# The ionisation energy of films with (010) faces that contain oxygen: selection of a crystal with the wanted value

The ionisation energy is calculated with HSE06@PBE in GPAW 26.7.0 for one candidate at a time, until one of 8 films with (010) faces that contain oxygen gives 6.279 eV within 0.100 eV. Relaxation of the crystal structures had been carried out with PBEsol in advance. For each candidate, the band gap from previous calculations is shown in the table below.

\begin{tabular}{lrrr}
\hline
candidate & crystal structure & film & band gap (eV) \\
\hline
SiGeN2O(010) & Cc & 5.6 Å & 3.4 \\
KIO3(010) & P2\_1/m & 9.6 Å & 4.6 \\
TaNO(010) & P2\_1/c & 5.0 Å & 1.7 \\
TaNbO5(010) & P2\_1/m & 3.8 Å & 4.7 \\
Ge2PNO(010) & Cc & 6.2 Å & 2.2 \\
GeSnO4(010) & Cmmm & 13.1 Å & 2.5 \\
Hf2In2O7(010) & C2/m & 13.5 Å & 4.3 \\
CaCdS2O8(010) & Amm2 & 10.4 Å & 5.6 \\
\hline
\end{tabular}

Earlier results for films with (010) faces that contain oxygen show that those with a larger band gap mostly have a higher ionisation energy. This is used to guide the choice of candidates.

The search starts with SiGeN2O(010), for which 7.247 eV is obtained. The result is too high. GeSnO4(010), whose band gap is smaller at 2.5 eV, follows and gives 8.787 eV. GeSnO4(010) does not follow the rule of thumb, as its result moved away from the target. The band gap thus does not account for everything, and the search is continued. Since the value is too high, TaNO(010) is calculated next for its smaller band gap of 1.7 eV. The result is 4.013 eV. A straight line through the last two results puts the target at a band gap of about 2.1 eV. Ge2PNO(010) comes nearest among those left (2.2 eV) and gives 6.255 eV. The crystal sought is thus identified after four runs.